Minimum direct gap of GaInO3 (P6_3/mmc) as a function of pressure

Here the minimum direct gap of GaInO3 (P6_3/mmc) should come out at 2.005 eV, within 0.020 eV. The unknown is the pressure. We search for it with PBEsol runs in VASP 6.6.1. Bear in mind that the runs are limited to 0, 3, 6 and 9 GPa.

Run one, at 0 GPa, returns 1.743 eV. The first setting was the outermost one available. Its value was too low. So the remaining choices all lie on one side. We try 3 GPa next and obtain 1.872 eV. On a straight line through the last two results, the target lies at about 6.1 GPa. At 6 GPa, the nearest available setting, we get 1.995 eV. The target is met, so the search finishes.